### Data for crystals of space group P3m1 that contain nitrogen: locating a given minimum direct gap

The aim is to find which of 10 crystals of space group P3m1 that contain nitrogen has a minimum direct gap of 0.7 eV, to within 0.1 eV. The minimum direct gap is calculated with r2SCAN+SOC in the unnamed code, one candidate at a time. Values of the formation energy for all candidates, obtained in earlier calculations, are collected in the table below.

```
candidate   formation energy (eV/atom)
ScIn2BN4                         -0.39
Ga5In3N8                         -0.37
Ga3InN4                          -0.45
Al3Ga2InN6                       -0.98
ScGa2BN4                         -0.74
Al3Ga5N8                         -1.01
GaAlN2                           -1.14
Sc3Ga5N8                         -1.05
ScAl2BN4                         -1.23
Ga3AlN4                          -0.89
```

Previous work on crystals of space group P3m1 that contain nitrogen shows that a higher formation energy usually goes with a smaller minimum direct gap. Within crystals of space group P3m1 that contain nitrogen, this serves as a guide when choosing which candidate to calculate.

First, Al3Ga5N8 is calculated, giving a minimum direct gap of 3.0 eV. The value is too high. A crystal with a higher formation energy is taken next, Ga5In3N8 (-0.37 eV/atom), and gives 0.7 eV. The crystal sought has therefore been found, after two runs.